At which biaxial strain in the (100) plane does the strain normal to the plane of NiPtSi2 (Pmn2_1) reach 1.031 %, within 0.200 %? We answer this with SevenNet-l3i5 calculations in SevenNet. Our choice is restricted to -1.6, -0.8, +0.8 and +1.6 %, because these are the only settings at which a run can be done.

We start at +0.8 % and obtain −1.128 %.

The current value is too low, and since a crystal that is stretched in a plane usually gets thinner across it, we choose −0.8 % for the next run. It yields 1.124 %. With this, we are within the tolerance of the target, and no further runs are needed.